We look for a crystal among 12 crystals that contain platinum with a volume per atom of 14.387 Å³. A deviation of up to 0.100 Å³ is accepted. Each candidate is calculated separately with LAMMPS at the MEAM level. Known values of mean atomic mass for the candidates:

| candidate | structure | mean atomic mass (u) |
|---|---|---|
| CoPt | P2/m | 127.0 |
| Pt5Mo | Cm | 178.6 |
| TiPt | Pmma | 121.5 |
| Ni2Pt | P2/m | 104.2 |
| CuPt | CsCl type | 129.3 |
| CuPt | R-3m | 129.3 |
| PtMo | WC type | 145.5 |
| Ni2Pt | P-3m1 | 104.2 |
| Pt2Mo | Immm | 162.0 |
| VPt2 | Immm | 147.0 |
| Cu2Pt | P2_1/m | 107.4 |
| CoPt | Pmma | 127.0 |

We pick candidates using earlier results for crystals that contain platinum. In that group, mean atomic masses and volumes per atom mostly rise together.

1. We start with Pt5Mo. The result is 14.943 Å³.
2. Since the value is too high, we look for a lower mean atomic mass. Pt2Mo has 162.0 u. It gives 14.880 Å³.
3. Above target. The next choice is VPt2, with a lower mean atomic mass of 147.0 u. Its result is 14.383 Å³.

This crystal matches the target within the tolerance. The search is done.